# Matching a target band gap within crystals that contain germanium

This search covers 11 crystals that contain germanium. The target band gap is 0.764 eV, within 0.060 eV. Candidates are calculated one after the other with HSE06 in VASP 6.6.1. These calculations start from structures relaxed with another method, rev-vdW-DF2. The mean atomic mass is already known for each candidate:

\begin{tabular}{lrr}
\hline
candidate & structure & mean atomic mass (u) \\
\hline
ZnGe2SnO4 & I4mm & 49.17 \\
Ga2Ge2Te5 & P-3m1 & 102.52 \\
Ge2SeS & P2\_1/m & 64.07 \\
Ge2TeSe & Pmc2\_1 & 87.96 \\
Ge3SnSe4 & Cc & 81.56 \\
Ge4Sb3Br3 & P2\_1/m & 89.55 \\
GeTe & R3m & 100.11 \\
Au2Ge2Te5 & P-3m1 & 130.80 \\
Lu2Ge2O5 & P-3m1 & 63.91 \\
HgGeS2 & P-6m2 & 84.34 \\
Sc2Ge2Te5 & P3m1 & 97.02 \\
\hline
\end{tabular}

Among crystals that contain germanium, a higher mean atomic mass mostly goes with a smaller band gap, according to earlier results. We use this to choose the next candidate. First candidate: Ge3SnSe4. Its band gap comes out at 1.147 eV. The result is too high. Next is a crystal with a higher mean atomic mass: Sc2Ge2Te5, with 97.02 u. It gives 0.000 eV. A linear estimate places the target near a mean atomic mass of 86.72 u. The next candidate is Ge2TeSe (87.96 u), the closest of those remaining, with a result of 0.781 eV. It matches 0.764 eV within the tolerance. The search ends with this crystal.